## Finding the uniaxial strain along z at which Si (diamond) reaches the wanted pressure

The question here is at which uniaxial strain along z the pressure of Si (diamond) reaches 2.4 GPa, within 0.2 GPa. I answered it with LDA calculations in the unnamed plane-wave code. Keep in mind that we can run it at -3, -2.5, -2, -1.5, -0.5, +0.5, +1, +1.5 and +2 %, and at no other setting.

The first setting tried was −2 %, and it gave 2.0 GPa.

The value so far is too low. Since stretching a crystal lowers the pressure in it, the next setting belongs on the side that corrects this, so I tried −2.5 %, which gives 2.5 GPa.

That meets the target within the tolerance, so there was no need to go further. In all, the search used two runs.

Interpolating between the runs, exactly 2.4 GPa would be reached at about −2.400 %.